## Finding the shear strain between [1-100] and [11-20] that gives LaPt5 (P6/mmm) the wanted mean nearest-neighbour distance

This part looks for the shear strain between [1-100] and [11-20] that gives LaPt5 (P6/mmm) a mean nearest-neighbour distance of 2.7780 Å, within 0.0020 Å. All runs use PBE in VASP. The settings we can compute are limited to 0, +1.8, +3.6 and +5.4 %.

At +3.6 %, the first run gives 2.7656 Å.

We are below the target but do not yet know which way to go, so we also run at +1.8 %. That gives 2.7790 Å. This meets the target of 2.7780 Å within the tolerance, so no further runs are needed.